### Finding a crystal with the wanted maximum gap near the Fermi level among lutetium-doped crystals that contain oxygen

To find which of 9 lutetium-doped crystals that contain oxygen had a maximum gap near the Fermi level of 2.649 eV (tolerance 0.100 eV), I calculated the maximum gap near the Fermi level candidate by candidate using the unnamed plane-wave code with r2SCAN. The change in volume per atom of each candidate was already known from earlier calculations:

| candidate | crystal structure | defect | change in volume (%) |
|---|---|---|---|
| TiO2 | I4_1/amd | Lu-doped, cell of 30 atoms | 3.748 |
| SrWO4 | I4_1/a | Lu-doped, cell of 24 atoms | -6.196 |
| La2O3 | Ia-3 | Lu-doped, cell of 40 atoms | -1.665 |
| WO3 | P4/nmm | Lu-doped, cell of 32 atoms | 4.694 |
| MgO2 | Pa-3 | Lu-doped, cell of 48 atoms | 2.498 |
| MoO3 | P2_1/c | Lu-doped, cell of 32 atoms | 6.148 |
| YTaO4 | C2/c | Lu-doped, cell of 24 atoms | -0.884 |
| Sr3V2O8 | R-3m | Lu-doped, cell of 26 atoms | -2.436 |
| ScSbO4 | I-4 | Lu-doped, cell of 48 atoms | 1.376 |

In earlier results for lutetium-doped crystals that contain oxygen, the maximum gap near the Fermi level was mostly smaller when the change in volume per atom was larger, which I used to pick the next candidate.

I started with Lu-doped ScSbO4, which gave 4.268 eV. That was too high, so I took a crystal with a larger change in volume per atom next: Lu-doped MoO3, with a change in volume per atom of 6.148 %. It gave 0.820 eV. A linear estimate from the previous two results put the target at a change in volume per atom near 3.617 %. Next was Lu-doped TiO2, whose change in volume per atom of 3.748 % was the closest left, and it came out at 2.412 eV. A straight line through the last two results put the target at a change in volume per atom of about 3.391 %. Of the crystals left, Lu-doped MgO2 came nearest (2.498 %), and it gave 3.247 eV. After four runs, I stopped the search with nothing found. The target was 2.649 eV. The results and the search rule put the wanted change in volume per atom between 2.498 % and 3.748 %, and no candidate left untried had a change in volume per atom there. The nearest we got was Lu-doped TiO2, with 2.412 eV.